To find at which biaxial strain in the (0001) plane the volume per atom of GaIn2As3 (P3m1) comes to 28.15 Å³, within 0.10 Å³, we ran calculations with PET-OMat-S+D3(BJ) in UPET 0.3.1. The available settings are limited to 0, +1.5, +3 and +4.5 %, and no runs are possible between or beyond them.

The search begins at 0 %. The result is 26.72 Å³. With the result too low, the choice of the next setting follows from the fact that stretching a crystal usually gives it more volume. Running +1.5 % gives 27.31 Å³.

From the last two runs, a linear estimate places the target near +3.6 %. The run at +3 %, the nearest available setting, gives 27.88 Å³. The result moved toward the target but did not reach it. Continuing in the same direction, the run at +4.5 % gives 28.47 Å³. The search ends without a setting inside the tolerance. Settings +3 % and +4.5 % are neighbours, and their results bracket 28.15 Å³ without either falling within range. Of the two, +3 % comes closest with 27.88 Å³. Interpolating linearly between them puts the target at about +3.7 %.